For GaAlAs2 (P-4m2) we ask which biaxial strain in the (110) plane gives a strain normal to the plane of 2.125 % within 0.300 %. The answer comes from a series of PBE calculations carried out in the unnamed plane-wave code. The available settings are -3, -1.5, +1.5 and +3 %, and no others can be used for a run.

Our first calculation is at −3 %. It gives 2.624 %.

The value so far is too high. Since a crystal that is stretched in a plane usually gets thinner across it, the next run uses −1.5 %, which gives 1.323 %.

The settings −3 % and −1.5 % are neighbours, and 2.125 % lies between their results. Since neither is close enough, we report −3 % as the nearest, with 2.624 %. A straight line between the two results would give 2.125 % at about −2.4 %.